The question is at which biaxial strain in the (11-20) plane the density of Nb3Ga2W3 (R32) reaches 12.451 g/cm³, within 0.009 g/cm³. We answer it with PBEsol calculations in GPAW. Only the settings 0, +0.5, +1 and +1.5 % can be used here, so any value in between has to be judged from these runs.

At 0 %, the result is 12.639 g/cm³. The current value is too high, and stretching a crystal usually lowers its density. This points to +1 % as the next setting. The run gives 12.515 g/cm³.

Drawing a straight line through the last two results, the target falls at about +1.52 %. The nearest setting we can use is +1.5 %. It gives 12.450 g/cm³. This falls inside the tolerance, so no further runs are needed. In total the search took three runs.